The question is which of 10 crystals that contain ruthenium has a density of 9.576 g/cm³, within 0.200 g/cm³. The density is calculated with PBEsol in VASP, one candidate after the other.

Candidates and their known mean atomic mass:

```
candidate            mean atomic mass (u)
SrTiRu6Si4 (P6/mmm)                    71
RuMo (CsCl type)                       99
KRuF6 (R-3m)                           32
PdRu3 (Imm2)                          102
RuSi (zinc blende)                     65
LaYRu4Si4 (Cmmm)                       74
Co2Ni3PdRu2 (Pmm2)                     75
AlRu4Si3 (Im-3m)                       64
GdGa8Ru4 (I4/mmm)                      86
Co2NiRu2 (R3m)                         76
```

In earlier results for crystals that contain ruthenium, the mean atomic mass and the density mostly rise together. A higher mean atomic mass points to a higher density. This guides the search.

We start with LaYRu4Si4. It gives 7.364 g/cm³.

This falls short. The next candidate, GdGa8Ru4, has a higher mean atomic mass of 86 u. Its result is 9.209 g/cm³.

The result is below the target. Next is RuMo, whose mean atomic mass is higher, at 99 u. It gives 11.233 g/cm³.

The search ends without a match. Based on the results so far and the search rule, the wanted crystal should have a mean atomic mass between 86 u and 99 u. No untried candidate has a mean atomic mass in that range. The closest result was for GdGa8Ru4, with 9.209 g/cm³.